For WSeS (P-6m2), we look for the strain along [11-20] under uniaxial stress at which the volume per atom equals 18.782 Å³ to within 0.006 Å³. Each run uses SevenNet-0+D3(BJ) in SevenNet. The available runs cover -2.25, -1.5, -0.75 and 0 % and no other settings.

Starting from 0 %, the calculation returns 18.826 Å³.

Setting −1.5 % is tried next and gives 18.741 Å³. The choice follows from the last result being too high, since stretching a crystal usually gives it more volume.

Drawing a straight line through the last two points gives about −0.78 %. The nearest setting we can use, −0.75 %, yields 18.783 Å³.

With this, the target is met and the search is complete.